Effect of share of N replaced by As on the density of GaN (wurtzite)

At which share of N replaced by As does the density of GaN (wurtzite) equal 5.88 g/cm³, within 0.04 g/cm³? The question is answered by PET-OMAD-S calculations in UPET. No settings other than 0, 33.3, 50, 83.3 and 100 % are accessible to calculation.

The search begins at 100 %, where the result is 5.29 g/cm³. The value from the first run was too low, and that run already used an extreme setting. So the search can only go one way. 50 % comes next and gives 5.87 g/cm³. The target of 5.88 g/cm³ is reached at 50 %, with a value of 5.87 g/cm³. This completes the search after two runs.